Which of 17 crystals that contain cadmium has a formation energy of -0.351 eV/atom, within 0.060 eV/atom? We calculate the formation energy with PBE in CP2K, one candidate at a time. The table lists the mean nearest-neighbour distance of every candidate, taken from earlier calculations.

```
candidate	mean nearest-neighbour distance (Å)
MgIn4CdO8 (F-43m)	2.1761
Zn5CdS6 (P3m1)	2.3724
Mg3CdS4 (P-6m2)	2.5290
CdPbTeS (R3m)	2.9479
MgZn4CdO6 (C2)	2.0223
Cd2As2O7 (C2/m)	1.8179
LiCdAg2 (Heusler)	2.8637
Ga2CdSe4 (I-4)	2.4973
ZrCdN2 (R-3m)	2.3115
Cd3Hg2Te5 (R3m)	2.8777
CdCO3 (R-3c)	1.5114
Mg3Cd2O5 (I-4m2)	2.0819
CdGeAs2 (I-42d)	2.5407
ZrCdSbN (P3m1)	2.2830
Zn3CdTe4 (P-43m)	2.7148
CdHgSeS (R3m)	2.6254
MgCd2SnS4 (Pmm2)	2.5592
```

For crystals that contain cadmium, earlier results link a larger mean nearest-neighbour distance to a higher formation energy in most cases. We let this steer the search.

We begin the search with MgZn4CdO6 and obtain -1.497 eV/atom. The value is too low. Next comes Cd3Hg2Te5, whose mean nearest-neighbour distance of 2.8777 Å is larger, and it gives -0.336 eV/atom. This crystal meets the requirement, and we end the search.